Identification of a crystal with a prescribed electron affinity among films that contain selenium

Calculations with BEEF-vdW in VASP are performed on one candidate at a time to find which of 8 films that contain selenium has an electron affinity of 3.502 eV, within 0.020 eV. The calculations were carried out on structures that had already been relaxed with HSE06. Earlier calculations provide the band gap for each candidate, as summarized below.

| candidate | crystal structure | film | band gap (eV) |
|---|---|---|---|
| Zn4CdTe4Se(100) | Imm2 | 4.3 Å | 2.2 |
| Sr5TeSe4(001) | I4/m | 12.6 Å | 2.3 |
| Mg2Cd3Te3Se2(010) | Cm | 6.7 Å | 1.8 |
| SrAlGaSe4(101) | P4/nbm | 4.8 Å | 2.2 |
| Ba2HfSe4(100) | I4/mmm | 12.8 Å | 0.8 |
| InHgPSe(11-20) | R3m | 8.4 Å | 1.0 |
| SnPb4TeSe4(010) | R3m | 8.7 Å | 0.9 |
| Pb2TeSe(010) | C2/m | 4.4 Å | 1.3 |

In earlier results for films that contain selenium, crystals with a larger band gap were mostly found to have a smaller electron affinity, and this was taken into account in choosing the next candidate.

For Pb2TeSe(010), the first crystal calculated, the electron affinity comes out as 3.659 eV. The value is too high, and Mg2Cd3Te3Se2(010), having a larger band gap of 1.8 eV, is therefore examined. It gives 3.917 eV. The value for Mg2Cd3Te3Se2(010) does not follow the rule of thumb and lies further from the target. Other factors besides the band gap must therefore play a role, and the search goes on. To lower the result, a crystal with a larger band gap is selected: Zn4CdTe4Se(100) (2.2 eV). Its calculation yields 3.511 eV. This crystal is therefore the one that was sought, and the search was concluded after three runs.